**Selecting a crystal with a target transverse speed of sound from crystals of two elements**

Among 10 crystals of two elements, the aim was to find one with a transverse speed of sound of 2.4 km/s within 0.1 km/s. The transverse speed of sound was calculated for one candidate at a time with HSE06 in the unnamed plane-wave code.

The table below gives the volume per atom for each candidate, as obtained in previous calculations.

```
candidate  structure  volume per atom (Å³)
Al2Ru           Fddd                 13.63
WSi2          I4/mmm                 13.36
AlAg           P-3m1                 16.98
Au3N       ReO3 type                 19.60
Pd3Se2           R32                 18.78
TiPd7          Fm-3m                 14.85
ZnO         wurtzite                 11.94
Y2O3            Pnma                 12.73
NiB             Cmcm                  7.83
ZnS              R3m                 19.97
```

Earlier results for crystals of two elements had shown a tendency for those with a larger volume per atom to have a lower transverse speed of sound, and the search made use of this.

The search began with Au3N, which gave 1.5 km/s. The value was below the target. A crystal with a smaller volume per atom, AlAg at 16.98 Å³, was calculated next and yielded 2.1 km/s. From the last two results, a straight line indicated a volume per atom of about 15.67 Å³. Of the crystals not yet calculated, TiPd7 (14.85 Å³) was closest and gave 2.4 km/s. With this result, the crystal that was looked for had been found.